The task is to find which of 11 crystals of space group P-1 has a mean nearest-neighbour distance of 1.96 Å, within 0.03 Å. We calculate the mean nearest-neighbour distance for one candidate at a time with PBEsol in GPAW 26.7.0.

For every candidate, the mean atomic mass is known beforehand and listed here.

```
candidate,mean atomic mass (u)
TaVCdO6,48.92
Hf2SiSnO8,52.65
KMoS2,49.79
RhSb2Se8,88.93
Na4SiO4,20.45
Ba2LaRuO6,61.06
Pb8Te6SeS,158.39
ZrHfSn2O8,52.93
Mg2ZnCoF8,27.08
PdPt3Se4S4,94.65
PdPtSe2S2,87.26
```

The choice is guided by what earlier results show for crystals of space group P-1: where the mean atomic mass is higher, the mean nearest-neighbour distance is mostly larger as well. Our first candidate, KMoS2, gives a mean nearest-neighbour distance of 2.54 Å. That is too high, so we move to a crystal with a lower mean atomic mass: Na4SiO4, at 20.45 u. It gives 1.95 Å. This crystal meets the target of 1.96 Å within the tolerance, so we stop after two runs.